# Searching among films that contain gold for a crystal with a chosen maximum atomic spin moment

The aim is to find which of 11 films that contain gold has a maximum atomic spin moment of 3.659 μB, within 0.100 μB, calculating one candidate at a time with PBE in VASP. From earlier calculations, density of states near the Fermi level is already known for each candidate:

| candidate | crystal structure | film | DOS within 0.2 eV of the Fermi level (states/eV per atom) |
|---|---|---|---|
| FeAgAu2(101) | – | 10 Å, Fe at the surface | 0.84 |
| Ni2Cu3Au(001) | – | 13 Å, Ni at the surface | 0.99 |
| CoAu4(311) | – | 12 Å, Co at the surface | 0.90 |
| CoAu(110) | P4/mmm | 9.8 Å | 1.37 |
| CrAu4(110) | I4/m | 13.8 Å | 0.47 |
| Ni2Au3(111) | – | 12 Å, Ni at the surface | 1.45 |
| Ni2AuIr(110) | Pmmm | 8.7 Å | 1.47 |
| CoAuSe4(010) | P2_1/c | 12.0 Å | 0.57 |
| Fe2CoAu(110) | Pmmm | 8.7 Å | 0.97 |
| VAu4(110) | I4/m | 9.2 Å | 0.87 |
| NiAu2Pd(110) | P4/mmm | 4.1 Å | 1.31 |

For films that contain gold, earlier results indicate that maximum atomic spin moment mostly falls where density of states near the Fermi level is higher. The search uses this to pick candidates.

The search begins with FeAgAu2(101), which gives 3.172 μB.

The value lies below the target. A candidate with a lower density of states near the Fermi level is needed. CoAuSe4(010), at 0.57 states/eV per atom, gives 0.876 μB.

Against the rule of thumb, CoAuSe4(010) lands further from the target, which shows that density of states near the Fermi level alone does not decide. The search continues. Since the result is too low, CrAu4(110) is chosen next for its lower density of states near the Fermi level of 0.47 states/eV per atom, and it gives 3.638 μB.

Being within the tolerance, this crystal concludes the search.